This search looks for the thickness of a film with (010) faces at which the minimum direct gap of Al2GaN3 (Imm2) comes to 2.53 eV, within 0.02 eV, using PBEsol in VASP 6.6.1. For this question, the workflow performs runs at 4.7, 9.4, 14.1 and 18.7 Å and at no intermediate setting.

The first run, at 4.7 Å, gives 2.11 eV. The first run uses a setting at the end of the available range and gives a value that is too low. Only settings on one side remain, so the next run uses 14.1 Å, which gives 2.53 eV. This value falls within the tolerance, and the search concludes.